Aim: among 10 films with (10-10) faces, find one with an ionisation energy of 4.99 eV, within 0.07 eV. Candidates are calculated one by one with HSE03 in VASP. Before these calculations, each structure was relaxed using PBEsol.

Earlier calculations give the band gap of each candidate, as listed below.

\begin{tabular}{lrrr}
\hline
candidate & crystal structure & film & band gap (eV) \\
\hline
AlF3(10-10) & R-3c & 7.1 Å & 8.000 \\
MgO(10-10) & wurtzite & 14.3 Å & 4.116 \\
AlGaInAs3(10-10) & – & 7 Å, As at the surface & 1.440 \\
SiC(10-10) & P6\_3mc & 10.7 Å, H-capped & 3.328 \\
CdTe(10-10) & wurtzite & 4.0 Å & 2.380 \\
Al2Ga2In2Sb3As3(10-10) & – & 7 Å, Sb at the surface & 0.624 \\
InAs(10-10) & wurtzite & 14.9 Å & 0.923 \\
Pb3SeS2(10-10) & P-3m1 & 3.7 Å & 1.157 \\
Al2Ga2In2As3P3(10-10) & – & 7 Å, P at the surface & 1.759 \\
HgTe(10-10) & wurtzite & 8.0 Å & 1.133 \\
\hline
\end{tabular}

In earlier results for films with (10-10) faces, the ionisation energy was mostly higher where the band gap was larger. This rule, limited to films with (10-10) faces, informs the selection.

1. The search starts with AlF3(10-10), whose ionisation energy comes out at 11.30 eV.
2. Too high. The next candidate should have a smaller band gap, so HgTe(10-10) (1.133 eV) is tried. It gives 5.17 eV.
3. A straight line through the last two results puts the target at a band gap of about 0.931 eV. Of those left, InAs(10-10) comes nearest (0.923 eV) and gives 5.09 eV.
4. Since the value is too high, Al2Ga2In2Sb3As3(10-10) is chosen for its smaller band gap of 0.624 eV. Its result is 4.29 eV.

The search ended without a match. The results so far and the rule guiding the search put the band gap of the wanted crystal between 0.624 eV and 0.923 eV. No untried candidate falls in that range. The closest result was that of InAs(10-10), at 5.09 eV.